Among 13 crystals of four elements, a crystal with a formation energy of -0.67 eV/atom, within 0.10 eV/atom, is sought. Candidates are calculated one after another with PBEsol, using Quantum ESPRESSO 7.5.

Values of the mean nearest-neighbour distance from earlier calculations are available for all candidates and are collected below.

```
candidate     structure  mean nearest-neighbour distance (Å)
Al2In4AsP5         Pmm2                               2.4697
CsPbI2Br           Pmmm                               3.2769
BaAl2Si2O8          P-3                               1.7258
Rb2MgZnH6         Fm-3m                               2.1012
Sc3Ga2InN6           Cm                               2.1635
Zr2TiTaO8          C2/m                               2.0100
ScAlMgO4            R3m                               1.9300
ScGa2InN4           R3m                               2.1792
Zn2Cd3Se2S3         R3m                               2.4241
Ta2Sn2Pb4O13       Imm2                               2.0662
TiNbMo2N4            Cm                               2.0781
HfSi2SnO8          Immm                               1.8424
LiIn2AgTe4          I-4                               2.7434
```

For crystals of four elements, the formation energy is mostly higher where the mean nearest-neighbour distance is larger, according to earlier results. This relation informs the selection.

The first calculation concerns HfSi2SnO8. Its formation energy comes out at -2.58 eV/atom. Because the result lies below the target, the choice falls on a crystal with a larger mean nearest-neighbour distance, namely Zn2Cd3Se2S3 (2.4241 Å). The calculated value is -0.65 eV/atom. This crystal is therefore the one sought, and the search ends here.